Goal: a Young's modulus of 34.04 GPa, with a tolerance of 2.00 GPa. Candidates: 12 crystals that contain selenium. Method: PBE+D3(BJ) in CP2K 2026.2, one crystal per run.

Earlier calculations give the volume per atom of each candidate:

| candidate | structure | volume per atom (Å³) |
|---|---|---|
| BiSbTe2Se | P2/m | 31.16 |
| BiSbSe3 | C2/m | 27.42 |
| Ga2TeSe | P-3m1 | 27.68 |
| Cd2SeS | R3m | 27.06 |
| Al2SeS | P-6m2 | 22.73 |
| SnSe2 | Fd-3m | 26.99 |
| CdSe | rock salt | 22.77 |
| Cd4TeSe2S | P3m1 | 29.59 |
| GaCu2BSe4 | I-4 | 19.40 |
| CdSe | zinc blende | 28.99 |
| Cd2TeSe | P3m1 | 31.86 |
| Zn3SeS2 | I-4m2 | 20.62 |

Earlier results for crystals that contain selenium show that a larger volume per atom mostly goes with a lower Young's modulus. This guides the choice.

A first run on BiSbSe3 returns a Young's modulus of 64.54 GPa. Too high. A crystal with a larger volume per atom comes next: Cd2TeSe, at 31.86 Å³. It gives 34.71 GPa. This is the crystal that was looked for.